Among 10 crystals of space group Imm2, a crystal with a minimum optical phonon frequency of 64 cm⁻¹, within 2 cm⁻¹, is sought. Candidates are calculated one after the other with PBEsol in VASP 6.6.1.

Values of volume per atom from earlier calculations are given below for each candidate.

```
candidate,volume per atom (Å³)
Al3SbAsP,24.01
In3AsP2,26.29
In3SbAsP,29.27
Zn2CdSeS2,21.99
Ga3SbP2,22.59
Si2Sn,24.38
Cd2Hg3Te4Se,33.28
Ga3SbAsP,23.59
Hg3SeS2,26.64
B3SbAsP,14.22
```

Earlier results for crystals of space group Imm2 show that those with a larger volume per atom mostly have a lower minimum optical phonon frequency. This trend is used to guide the choice of candidates. A first calculation was made for In3AsP2, giving 55 cm⁻¹. To bring the result up, a candidate with a smaller volume per atom is needed. The next calculation is for Al3SbAsP, with a volume per atom of 24.01 Å³, and gives 69 cm⁻¹. According to a straight line through the last two results, a volume per atom of about 24.82 Å³ is needed. The nearest remaining candidate, Si2Sn (24.38 Å³), gave 66 cm⁻¹. With this result, the crystal sought is identified, and the search is stopped.